Target: a minimum direct gap of 2.30 eV for HfSnO4 (Cmmm), within 0.01 eV. Parameter: strain along [001] under uniaxial stress. Method: revTPSS in VASP 6.6.1. The input structures were relaxed with PBE prior to this work. Settings other than -1, -0.5, 0, +0.5 and +1 % cannot be run.

Run 1 at 0 % gives 2.25 eV. The value is too low, and the direction of change is not yet known, so a second run is made at +0.5 %, giving 2.23 eV. A straight line through the last two points meets the target at about -1.25 %, so the next run is at -1 %, the nearest available setting. It gives 2.30 eV. This meets the target of 2.30 eV within the tolerance, and the search stops here.

The following table lists all runs in chronological order.

| strain (%) | minimum direct gap (eV) |
|---|---|
| 0 | 2.25 |
| 0.5 | 2.23 |
| -1 | 2.30 |